Here we search for the biaxial strain in the (111) plane at which the minimum direct gap of ZnSe (zinc blende) equals 2.553 eV to within 0.010 eV, using PBE0 in PySCF 2.15.1. We took structures that had already been relaxed with PBE. The workflow supports runs at -1, 0, +1 and +2 % and at no other settings.

We start at 0 %, which gives 2.667 eV. This is above the target, and one point is not enough to show which way to move. A second run at -1 % gives 2.693 eV. This went in the wrong direction, so we switch to +1 % on the other side, which gives 2.547 eV. With that, the result is within the tolerance and the search is done. An interpolation between the runs suggests that exactly 2.553 eV corresponds to about +0.95 %.

The table below lists every run from this section in the order it was carried out.

| strain (%) | minimum direct gap (eV) |
|---|---|
| 0 | 2.667 |
| -1 | 2.693 |
| 1 | 2.547 |